Tuning the mean nearest-neighbour distance of Ba2ZrTiO6 (Fm-3m) by strain along [111] under uniaxial stress

The strain along [111] under uniaxial stress required for Ba2ZrTiO6 (Fm-3m) to have a mean nearest-neighbour distance of 2.2010 Å, within a tolerance of 0.0005 Å, is found through a series of CHGNet 0.3.0 calculations in the chgnet package. Calculations are available only at the settings -1.5, -1, -0.5 and 0 %.

The search begins at −1.5 %, where the result is 2.1941 Å.

The value obtained so far is too low. Since stretching a crystal usually moves its atoms apart, the next run uses −1 %, which gives 2.1974 Å.

By a linear estimate through the last two points, the target lies at about −0.45 %. The next run therefore uses −0.5 % and gives 2.2009 Å.

The target of 2.2010 Å is thereby met within the tolerance, and the search ends after three runs.